## Adjustment of share of Sr replaced by Ba to reach the required mean nearest-neighbour distance of SrSnO3 (Imma)

The task is to determine the share of Sr replaced by Ba that brings the mean nearest-neighbour distance of SrSnO3 (Imma) to 2.2178 Å within 0.0050 Å. All runs use SevenNet-l3i5 in SevenNet. The accessible settings are limited to 0, 25, 75 and 100 %.

At 100 %, the first result is 2.2668 Å.

First run at an extreme setting: value too high. Remaining settings are all on one side. Next run: 25 %, result 2.1832 Å.

Drawing a straight line through the last two points puts the target near 56 %. The run at 75 %, the closest available setting, gives 2.2186 Å.

The target of 2.2178 Å is met within tolerance, and the search stops here.

Runs described above, in the order in which they were made:

```
share replaced (%),mean nearest-neighbour distance (Å)
100,2.2668
25,2.1832
75,2.2186
```